The task is to find, among 10 crystals of four elements, a crystal whose band gap is 1.828 eV within 0.100 eV. Calculations with r2SCAN in GPAW treat one candidate after another. The structures used here had first been relaxed with PBE.

For every candidate, the mean atomic mass is known in advance:

| candidate | mean atomic mass (u) |
|---|---|
| GaInBiAs (R3m) | 117.1 |
| Na3LiBrCl3 (Imm2) | 32.8 |
| GaCuTeS (I2_12_12_1) | 73.2 |
| CaTi2SnO6 (P4/mmm) | 35.1 |
| AlInAsP (R3m) | 61.9 |
| ScGa2InO6 (R3) | 39.5 |
| Zr4AlGaC2 (P-6m2) | 60.7 |
| Li2BiSbO6 (Amm2) | 44.1 |
| Al5GaAsP5 (Pmm2) | 36.2 |
| TiTaSi3Ge (C2) | 64.3 |

Within crystals of four elements, earlier results link a higher mean atomic mass to a smaller band gap in most cases. This points the search to the next candidate.

1. For TiTaSi3Ge, calculated first, the result is 0.000 eV.
2. The result is below the target. We turn to CaTi2SnO6, whose mean atomic mass is lower at 35.1 u, and obtain 1.879 eV.

Its value matches the target of 1.828 eV within the tolerance, so this is the crystal the search looked for.